Which pressure yields a volume per atom of 11.853 Å³ (within 0.030 Å³) for VSi2B (R3m)? We answer with PBE calculations in VASP. Only 0, 2, 4 and 8 GPa are available as settings for the runs.

At 2 GPa, the first calculation yields 12.313 Å³. We know that pressure lowers the volume per atom. With the current value too high, this points to 4 GPa, which yields 12.153 Å³. The linear estimate from the last two runs points to about 7.8 GPa. We run at 8 GPa, the closest available setting, and obtain 11.857 Å³. The result meets the target 11.853 Å³ within the tolerance, and we stop here after three runs.